Tuning the volume per atom of TiZn (CsCl type) by biaxial strain in the (001) plane

For TiZn (CsCl type), which biaxial strain in the (001) plane gives a volume per atom of 14.83 Å³, within 0.01 Å³? Each run is a WC calculation in SIESTA 5.4.2. Runs can be made only at -1.6, -0.8, 0, +0.8 and +1.6 %. Settings in between cannot be run.

The search begins at 0 %, with a result of 14.77 Å³. Because stretching a crystal usually gives it more volume and the current value is too low, the next setting to try is +0.8 %. This yields 14.83 Å³. That meets the tolerance, and the search stops after two runs.